Target: a maximum zone-centre phonon frequency without LO shift of 599.6 cm⁻¹, within 20.0 cm⁻¹. The candidates are 12 crystals of space group C2/m. We run PET-OMat-S calculations in UPET 0.3.1, one crystal after another.

The table below shows the mean nearest-neighbour distance for each candidate. These values come from earlier calculations.

```
candidate	mean nearest-neighbour distance (Å)
HfTi2NbN4	2.143
NbCr3C4	1.995
Ni7RuSi4	2.343
Al3Rh2Ir	2.595
NbV2FeO8	1.968
Tl2BiSbTe4	3.209
SnPb4Te3S2	3.039
Fe3CoPt4	2.676
Pb6Te3Se2S	3.118
W2MoSi4Ge2	2.620
CoNi4	2.469
CaHfNi4Si4	2.400
```

In earlier results for crystals of space group C2/m, candidates whose mean nearest-neighbour distance is larger mostly have a maximum zone-centre phonon frequency without LO shift that is lower. We rely on this when choosing. The search begins with Tl2BiSbTe4, which gives 121.9 cm⁻¹. This is too low. So we pick a crystal with a smaller mean nearest-neighbour distance: CaHfNi4Si4, at 2.400 Å. It gives 444.1 cm⁻¹. The last two results suggest, by a straight line, a mean nearest-neighbour distance of about 2.010 Å. Among those left, NbCr3C4 is nearest with 1.995 Å. It yields 692.8 cm⁻¹. Drawing a straight line through the last two results gives a mean nearest-neighbour distance of about 2.147 Å. We pick HfTi2NbN4, whose mean nearest-neighbour distance of 2.143 Å is closest. It gives 561.6 cm⁻¹. The mean nearest-neighbour distance range left open by the search is 1.995 Å to 2.143 Å. This range follows from the results so far and the rule used to pick candidates. There are no untried candidates inside it. The search therefore ends here, after four runs. Of the crystals tried, HfTi2NbN4 came closest with 561.6 cm⁻¹.